I looked for the biaxial strain in the (0001) plane at which the band gap of LiAlO2 (R-3m) hits 7.7 eV (tolerance 0.1 eV), using HSE06@PBE in GPAW. Relaxation was done separately, with PBE. Runs are only available at -1, 0, +1 and +2 %.

Starting at 0 %: 8.0 eV. Too high. With one point the direction is unclear, so a second run at -1 % gives 8.3 eV. A linear estimate from the last two runs points to about +1.0 %, so I ran the nearest setting, +1 %: 7.7 eV. That is close enough, so the search stops after three runs.